# Setting the strain along [0001] under uniaxial stress to reach a wanted uniaxial stress for Ga7SbAs2P4 (R3m)

In this exercise we ask at which strain along [0001] under uniaxial stress the uniaxial stress of Ga7SbAs2P4 (R3m) reaches 0.85 GPa, within 0.20 GPa. We answer it with PBE calculations in VASP 6.6.1. Keep in mind that results can be obtained for -1.5, -0.75, +0.75 and +1.5 % only, so those are the settings we can check.

We start at -1.5 %. The result is -1.94 GPa.

The current value is too low, and more stretching needs more tensile stress. Both together point to +0.75 % as the next setting. Running it gives 0.94 GPa.

This is within the tolerance, so the search ends here.